A worked search: the mean nearest-neighbour distance of crystals of space group Pm that contain nitrogen

In this example we had 10 crystals of space group Pm that contain nitrogen and wanted to find one with a mean nearest-neighbour distance of 1.8283 Å, within 0.0100 Å. We calculated the mean nearest-neighbour distance with PBEsol in SIESTA 5.4.2, one candidate at a time. We already had the mean atomic mass of all candidates, as shown in the table below.

\begin{tabular}{lr}
\hline
candidate & mean atomic mass (u) \\
\hline
Si3Ge2SnN8 & 32.88 \\
GaIn3N4 & 58.78 \\
Ta4NbWCN5 & 90.22 \\
HfSi2GeSn2N8 & 46.91 \\
Ta4Nb2CN5 & 82.64 \\
Si4GeSnN8 & 29.70 \\
V3In3N8 & 43.52 \\
Si5SnN8 & 26.51 \\
In3P2N & 70.07 \\
Zr3Si3N8 & 33.57 \\
\hline
\end{tabular}

Among crystals of space group Pm that contain nitrogen, a higher mean atomic mass had mostly gone together with a larger mean nearest-neighbour distance in earlier results. This pattern helped us decide which candidate to try. We began with In3P2N and obtained a mean nearest-neighbour distance of 2.3363 Å. We were above the target. Following the rule of thumb, we tried Si5SnN8, whose mean atomic mass of 26.51 u is lower. The result was 1.7626 Å. From a linear estimate through the last two points, the target lay near a mean atomic mass of 31.50 u. The nearest candidate left was Si3Ge2SnN8, with 32.88 u. Its result was 1.7886 Å. We drew a straight line through the last two results. It reached the target at a mean atomic mass of about 42.61 u, so we took V3In3N8, the closest remaining candidate at 43.52 u. It gave 1.8731 Å. A straight line through the last two results put the target at a mean atomic mass of about 37.88 u. Of the candidates left, Zr3Si3N8 came nearest (33.57 u), and it gave 1.8297 Å. This crystal met the target of 1.8283 Å within the tolerance, so we stopped.